The strain along [1-100] under uniaxial stress is sought at which Ge2Sb2Te5 (P-3m1) has a band gap of 0.217 eV, with a tolerance of 0.006 eV. Calculations with LDA in FLEUR decide the question. All calculations use structures previously relaxed with rVV10. Runs can be performed at -2.4, -1.6, -0.8 and 0 %, and at no other setting.

At 0 % the calculation yields 0.343 eV.

An extreme setting was used first and gave a value above the target. The search is thus confined to the settings on the opposite side, of which -0.8 % is taken next. It yields 0.322 eV.

The previous step did not go far enough, so the setting is moved on in the same direction, to -1.6 %. This gives 0.291 eV.

The last step moved in the right direction but not far enough, so the next run is at -2.4 %, further on. It gives 0.221 eV.

The result, 0.221 eV at -2.4 %, lies within the tolerance. The search ends after four runs.